**Locating a crystal of specified maximum zone-centre phonon frequency without LO shift among crystals that contain arsenic**

Among 13 crystals that contain arsenic, one is sought whose maximum zone-centre phonon frequency without LO shift lies within 20 cm⁻¹ of 417 cm⁻¹. The maximum zone-centre phonon frequency without LO shift is obtained candidate by candidate from PBEsol calculations in GPAW 26.7.0.

Earlier calculations give the bulk modulus of every candidate, as set out in the following table.

```
candidate     structure  bulk modulus (GPa)
In3AgAs2Te2       P-4m2                  51
In4As3P            Amm2                  59
Al8As7P            Pmm2                  74
In4Sb2AsP          P3m1                  51
AlBSbAs            Pmm2                  81
AlInSbAs           P3m1                  55
GaInAs2            P3m1                  62
ZnSnAsP      I2_12_12_1                  67
CdGeAs2           I-42d                  62
B2SbAs            P-4m2                 121
AlGaSbAs     I2_12_12_1                  62
Al4SbAs3           Pmm2                  67
BAs            wurtzite                 142
```

For crystals that contain arsenic, earlier calculations indicate that the maximum zone-centre phonon frequency without LO shift is mostly higher where the bulk modulus is higher. The selection of candidates follows this trend.

The first candidate is GaInAs2, with a maximum zone-centre phonon frequency without LO shift of 249 cm⁻¹. The result falls short of the target. The next candidate is therefore AlBSbAs, whose bulk modulus is higher at 81 GPa, and it yields 553 cm⁻¹. A linear estimate from the last two results places the target near a bulk modulus of 72 GPa. The closest remaining candidate is Al8As7P, at 74 GPa, which yields 416 cm⁻¹. That result is within the tolerance, and this crystal is therefore the one sought.